**Identification of a crystal with a target longitudinal speed of sound among crystals of three elements**

For a set of 12 crystals of three elements, a candidate with a longitudinal speed of sound of 6.1 km/s, within 0.2 km/s, was sought. The calculations were performed with VASP and PBEsol, one candidate at a time.

Below, the volume per atom known from earlier calculations is tabulated for each of the candidates.

| candidate | volume per atom (Å³) |
|---|---|
| Sr4SeS3 (Pm-3m) | 27.499 |
| CoW2B2 (Immm) | 10.098 |
| Ti3Zn2W (P4/mmm) | 15.279 |
| ZnGeO3 (R-3c) | 11.005 |
| YSbO4 (I4_1/amd) | 14.589 |
| B3AsP2 (Cmc2_1) | 12.209 |
| GaCu3N (Pm-3m) | 12.053 |
| ScTi3N4 (Pm-3m) | 9.715 |
| Hg3SeS2 (Imm2) | 26.639 |
| LiTaSe3 (R3c) | 21.374 |
| Sr2MgS3 (P-3m1) | 23.357 |
| CdPbS2 (R-3m) | 22.567 |

Earlier results for crystals of three elements show that those with a larger volume per atom mostly have a lower longitudinal speed of sound. This trend was used to guide the choice of candidates. The first candidate was Hg3SeS2, for which a longitudinal speed of sound of 3.2 km/s was obtained. A crystal with a smaller volume per atom was required, since the result was too low. For Ti3Zn2W, with 15.279 Å³, the calculation yielded 5.2 km/s. A straight line through the last two results put the target at a volume per atom of about 10.167 Å³. Of the candidates left, CoW2B2 came nearest, at 10.098 Å³, and gave 6.7 km/s. According to a linear estimate, the target corresponded to a volume per atom of about 12.170 Å³. The next candidate was B3AsP2 (12.209 Å³), which gave 9.7 km/s. The result for B3AsP2 moved away from the target, contrary to the rule of thumb, which indicates that the volume per atom is not the only factor. The search was nevertheless continued. A crystal with a larger volume per atom was required, since the result was too high. For YSbO4, with 14.589 Å³, the calculation yielded 6.1 km/s. This crystal matches the target of 6.1 km/s within the tolerance and was accordingly taken as the result of the search.